The aim was to identify, among 15 crystals that contain iron, a crystal whose density equals 9.24 g/cm³ to within 0.20 g/cm³. Calculations at the r2SCAN level were run with the unnamed code for one candidate at a time. The mean atomic mass, already known for each candidate, is listed in the following table.

| candidate | structure | mean atomic mass (u) |
|---|---|---|
| FeSi | zinc blende | 42.0 |
| FeSi | CsCl type | 42.0 |
| FeS2 | Pa-3 | 40.0 |
| FeGe | rock salt | 64.2 |
| FeS2 | Pnnm | 40.0 |
| FeNi | P4/mmm | 57.3 |
| FeAu | R-3m | 126.4 |
| AlFe | CsCl type | 41.4 |
| NaFeN | P6_3mc | 30.9 |
| FeSi2 | P4/mmm | 37.3 |
| FeAs | CsCl type | 65.4 |
| FeCo3 | P4/mmm | 58.2 |
| FeGe2 | I4/mcm | 67.0 |
| AlFe | P4/mmm | 41.4 |
| Fe2Rh | cubic Laves | 71.5 |

Since, for crystals that contain iron, a higher mean atomic mass has mostly been accompanied by a higher density in earlier results, candidates are chosen with this in view.

For FeAu, calculated first, the result was 13.87 g/cm³. Since the last result was too high, a candidate with a lower mean atomic mass was taken. For FeGe2 (67.0 u), 7.74 g/cm³ was obtained. A linear estimate from the last two results placed the target at a mean atomic mass of about 81.5 u. The nearest candidate left was Fe2Rh (71.5 u), which gave 9.26 g/cm³. This crystal meets the tolerance and is recorded as the result of the search, which required three runs.